Here the task is to find the biaxial strain in the (001) plane that brings the volume per atom of Cu2AgSn (Pmn2_1) to 15.419 Å³, with a tolerance of 0.010 Å³. The runs are done with PBEsol in VASP 6.6.1. For this question I work with the settings -1, -0.5, 0, +0.5 and +1 % only, because those are the ones at which a run can be done.

At 0 % I obtain 15.347 Å³. The value so far is too low. Since stretching a crystal usually gives it more volume, I move to +0.5 %, which gives 15.422 Å³. That is within the tolerance, so I stop here.